# Biaxial strain in the (0001) plane that gives GaAlAs2 (P3m1) the wanted volume per atom

The workflow varies the biaxial strain in the (0001) plane for GaAlAs2 (P3m1). It stops when the calculated volume per atom is within 0.1 Å³ of 22.2 Å³. All runs use AM05 in VASP 6.6.1. Only the settings -2, -1, 0, +1 and +2 % are available for runs.

The starting setting is 0 %. The calculated value there is 22.9 Å³. The current value is too high. It is known that stretching a crystal usually gives it more volume. The search therefore moves to -2 %, which gives 22.2 Å³. The result matches the target of 22.2 Å³ within the tolerance. No further runs are needed.